The task: find, among 12 crystals of space group P-6m2, a crystal whose maximum atomic spin moment equals 1.967 μB to within 0.040 μB. PBE calculations in FLEUR handle one candidate at a time.

Earlier calculations supply the density of states near the Fermi level for all candidates. We list them in the table below.

| candidate | DOS within 0.2 eV of the Fermi level (states/eV per atom) |
|---|---|
| Mn3Al3IrSn | 0.7 |
| CoBC | 1.0 |
| ZrCrN2 | 0.5 |
| Co5Cu3 | 0.8 |
| CoNi2Cu | 1.2 |
| CoCuPt2 | 1.0 |
| Al5Co3Ru2 | 0.8 |
| AlCo6Mo | 1.2 |
| Mn2PbSb | 0.5 |
| AlCo2Ag | 1.2 |
| CoPdRu2Si2 | 1.1 |
| Co3Cu | 1.0 |

Earlier results on crystals of space group P-6m2 guide the search. In that group, crystals whose density of states near the Fermi level is higher mostly have a smaller maximum atomic spin moment.

Co3Cu comes first. Its maximum atomic spin moment is 1.665 μB.

The value lies below the target, so the next candidate has a lower density of states near the Fermi level: Al5Co3Ru2 at 0.8 states/eV per atom, giving 1.083 μB.

The result for Al5Co3Ru2 moves away from the target, against the rule of thumb, so the density of states near the Fermi level is not all that counts. The search continues. We need a lower density of states near the Fermi level and take ZrCrN2, with 0.5 states/eV per atom. It returns 1.954 μB.

That matches the target 1.967 μB within the tolerance, and the search stops at this crystal after three runs.